The goal is a minimum direct gap of 0.90 eV, with a tolerance of 0.10 eV, among 13 films with (010) faces. We work through them one by one with PBE calculations in VASP. The table below lists the mean nearest-neighbour distance for every candidate, taken from earlier calculations.

| candidate | crystal structure | film | mean nearest-neighbour distance (Å) |
|---|---|---|---|
| HfPbS3(010) | Pnma | 7.6 Å | 2.452 |
| ZrWN2O2(010) | Pc | 5.1 Å | 1.919 |
| Al4AsP3(010) | Cm | 7.9 Å | 2.361 |
| TaNO(010) | P2_1/c | 5.1 Å | 1.933 |
| YTaO4(010) | C2/c | 16.6 Å | 1.958 |
| NbBiO4(010) | P2/c | 5.7 Å | 1.959 |
| PbCO3(010) | Pnma | 10.5 Å | 1.542 |
| GaIn2AsP2(010) | Imm2 | 6.2 Å | 2.517 |
| Y3Sc2InN6(010) | – | 7 Å, Y at the surface | 2.310 |
| InCuTe2(010) | C2/m | 4.1 Å | 2.520 |
| Mg2ZnO3(010) | C2/m | 4.5 Å | 2.034 |
| Na4VSbAs4(010) | I222 | 7.0 Å | 2.635 |
| AlGa2N3(010) | Imm2 | 14.3 Å | 1.907 |

Among films with (010) faces, a larger mean nearest-neighbour distance has mostly gone with a smaller minimum direct gap in earlier results, so we can use the mean nearest-neighbour distance as a guide. First we calculate ZrWN2O2(010). The result is 2.24 eV. We're over the target, so the next candidate should have a larger mean nearest-neighbour distance. Y3Sc2InN6(010) has 2.310 Å, and it comes out at 0.78 eV. The value is below the target, so we move to Mg2ZnO3(010), with its smaller mean nearest-neighbour distance of 2.034 Å. It gives 0.94 eV. This result falls within the tolerance, which makes this crystal the one being looked for.